Target: a mean nearest-neighbour distance of 2.6683 Å for CuRh2Sn (Heusler), within 0.0010 Å. The biaxial strain in the (001) plane is varied in PBEsol runs with SIESTA. Runs are possible only at 0, +1.2, +2.4 and +3.6 %.

The first run, at +2.4 %, gives 2.6822 Å. Because stretching a crystal usually moves its atoms apart, a value that is too high points to 0 % as the next setting. It gives 2.6657 Å.

The results at 0 % and +2.4 % bracket the target. The next run, at +1.2 %, gives 2.6731 Å. The results for 0 % and +1.2 % lie on either side of the target 2.6683 Å, but neither is within tolerance. The closest is 0 % at 2.6657 Å. A straight line between the two results reaches the target at about +0.4 %.